Target: band gap of 0.86 eV, tolerance 0.06 eV. Candidates: 10 crystals of space group P2/m that contain sulfur. Method: HSE06. Program: VASP. Calculations are made one candidate at a time. Structural relaxation was performed separately, with r2SCAN. The mean atomic mass of each candidate is already known and is listed below.

| candidate | mean atomic mass (u) |
|---|---|
| Sc4S3O3 | 32 |
| AlCuSO | 35 |
| ZrHf3S8 | 74 |
| HfPdTe2S2 | 101 |
| ZrPdTe2S2 | 86 |
| Y4S3O3 | 50 |
| Pb8SeS7 | 123 |
| Pb8TeSe6S | 143 |
| Bi4S3O3 | 98 |
| Cd8SeS7 | 75 |

In earlier results for crystals of space group P2/m that contain sulfur, crystals with a higher mean atomic mass mostly had a smaller band gap, and this is used to direct the search.

Starting with HfPdTe2S2, the calculation yields a band gap of 0.00 eV.

To raise the result, Y4S3O3 is chosen, whose mean atomic mass is lower (50 u). Its value is 1.70 eV.

Joining the last two results by a straight line gives a mean atomic mass of about 75 u for the target. The closest candidate left is Cd8SeS7, at 75 u, which yields 0.89 eV.

The search is complete: the crystal sought has been identified after three runs.